Calculations with WC in GPAW 26.7.0 were used to find the biaxial strain in the (10-10) plane at which Al3AsP2 (P3m1) attains a band gap of 1.162 eV, within 0.010 eV. The structures used had been relaxed beforehand with PBEsol. Runs are restricted to the settings 0, +0.75, +1.5 and +2.25 %.

The first run, at 0 %, gave 1.249 eV.
With the first run placed at the end of the range and its value found to be too high, the settings on one side were excluded. The calculation at +0.75 % followed and gave 1.166 eV.
At +0.75 %, the result of 1.166 eV satisfies the target of 1.162 eV, so that two runs sufficed.